The question is at which biaxial strain in the (0001) plane the density of Ti4ZnPbN2 (P-6m2) reaches 7.246 g/cm³, within 0.010 g/cm³. Calculations with HSE06 in the unnamed plane-wave code answer it. We can run calculations at the following settings only: -0.8, 0, +0.8 and +1.6 %.

The search starts at −0.8 %. The result is 7.400 g/cm³.

The current value is too high. From physics, stretching a crystal usually lowers its density. The search therefore moves to +0.8 %. This run gives 7.249 g/cm³.

That meets the target of 7.246 g/cm³. No further runs are needed.